This search goes through 11 crystals that contain nickel looking for a density of 10.158 g/cm³, within 0.200 g/cm³. We run SevenNet-0 in SevenNet on one candidate at a time.

Below is the mean atomic mass for every candidate, known before the search starts.

```
candidate         structure  mean atomic mass (u)
CoNiPd2                P2/m                    83
NiGeAs         half-Heusler                    69
NiRu2                 P-3m1                    87
MnInNiRh               Pmmm                    83
VFeCoNi                Pmmm                    56
NaNiAgF4               I4mm                    38
CoNiGe2              Pmc2_1                    66
Fe2CoNi                Pmmm                    57
Y2AlNiO6                R-3                    36
Rb4Ni3Pd3S8              C2                    61
Ti2Al2NiCu2Pt         P-4m2                    66
```

In earlier results for crystals that contain nickel, those with a higher mean atomic mass have tended to show a higher density, and we use that to choose the next candidate.

1. The first candidate is Y2AlNiO6, and it gives 5.514 g/cm³.
2. Too low. Going to a higher mean atomic mass, we tried NiGeAs (69 u) and got 6.967 g/cm³.
3. That is too low, so we moved to a crystal with a higher mean atomic mass: NiRu2, at 87 u. It gives 11.111 g/cm³.
4. That is too high, so we moved to a crystal with a lower mean atomic mass: CoNiPd2, at 83 u. It gives 10.223 g/cm³.

So this is the crystal we were looking for, and the search ends after four runs.